## Finding the pressure that gives B2SbP (P-4m2) a chosen lattice thermal conductivity at 300 K

Let us ask at what pressure the lattice thermal conductivity at 300 K of B2SbP (P-4m2) equals 249 W/(m K), allowing a tolerance of 3 W/(m K). The answer comes from calculations with PBEsol, made in VASP. For this question the available settings are 0, 2, 4, 6 and 8 GPa, and the answer must be drawn from among them.

The first run, at 0 GPa, gives 189 W/(m K). The first run used a setting at one end of the available range, and its value came out too low. Only the settings on one side of it therefore remain, and the next is 2 GPa, which gives 205 W/(m K). A straight line through the last two runs reaches the target at about 7.5 GPa. The nearest setting available is 8 GPa, which gives 248 W/(m K). The run at 8 GPa, giving 248 W/(m K), meets the target of 249 W/(m K). In all, three runs were needed.